Finding a crystal with a specified substitution energy among lead-doped crystals

The goal is a crystal with a substitution energy of 1.37 eV, within 0.10 eV. The candidates are 11 lead-doped crystals. We compute them one after another with r2SCAN in the unnamed plane-wave code. Previous calculations provide the distance to the site's neighbours for all candidates. The table below collects them.

| candidate | crystal structure | defect | mean distance to neighbours (Å) |
|---|---|---|---|
| ThGa2 | P6/mmm | Pb-doped, −0.75% biaxial strain in the (0001) plane, cell of 24 atoms | 2.580 |
| GaInBiAs | R3m | Pb-doped, cell of 28 atoms | 2.881 |
| Ga5Pd | I4/mcm | Pb-doped, cell of 24 atoms | 2.677 |
| GaInSe2 | – | Pb-doped, sheet, cell of 32 atoms | 2.874 |
| CoSn2 | I4/mcm | Pb-doped, cell of 24 atoms | 3.171 |
| Cu3AsS4 | Pmn2_1 | Pb-doped, cell of 32 atoms | 2.808 |
| Ga2InN3 | P3m1 | Pb-doped, cell of 36 atoms | 2.187 |
| La2Sb | I4/mmm | Pb-doped, cell of 30 atoms | 3.432 |
| Pt2WMo | Pmm2 | Pb-doped, cell of 32 atoms | 2.862 |
| NaLiAg2Cl4 | Pmm2 | Pb-doped, cell of 32 atoms | 2.996 |
| GaAgO2 | R-3m | Pb-doped, cell of 52 atoms | 2.204 |

Earlier results for lead-doped crystals show that a larger distance to the site's neighbours mostly goes with a lower substitution energy. This trend guides the choice of candidates.

1. We compute Pb-doped ThGa2 first and obtain 1.89 eV.
2. The value lies above the target, so we move to a larger distance to the site's neighbours. Pb-doped Cu3AsS4 has 2.808 Å and gives 0.92 eV.
3. A linear estimate from the last two results suggests a distance to the site's neighbours near 2.702 Å. The closest remaining candidate is Pb-doped Ga5Pd, with 2.677 Å. Its result is 1.36 eV.

With this result inside the tolerance, the search identifies this crystal and stops.